We ask what biaxial strain in the (11-20) plane brings the density of SiC (P6_3mc) to 3.17 g/cm³, allowing a deviation of 0.01 g/cm³. The answer is sought through calculations with PBEsol in the unnamed plane-wave code. The calculations, however, can be carried out only at the settings 0, +1, +2 and +3 %, and the answer must therefore be sought among these values.

The search opens with a run at +3 %, which gives 3.06 g/cm³. It is known that stretching a crystal usually lowers its density. With the current value too low, this fixes the side on which the search must continue, and the run with +1 % returned 3.17 g/cm³. This lies within the tolerance, and the search ends here.